We determine the shear strain between [100] and [001] for which the minimum direct gap of Al2GaInN4 (I-42m) equals 1.643 eV within 0.006 eV, and we do so by running PBE calculations in ABINIT 10.8.3. We can only run the calculations at 0, +2.25, +4.5 and +6.75 %.

The first run, at 0 %, gives 1.765 eV. I start at one end of the range, and the result is too high. This leaves settings on one side only. With +4.5 %, the value becomes 1.709 eV. The last step goes in the right direction but not far enough, so we move on to +6.75 %. This gives 1.643 eV. The result falls within the tolerance, so no further run is needed.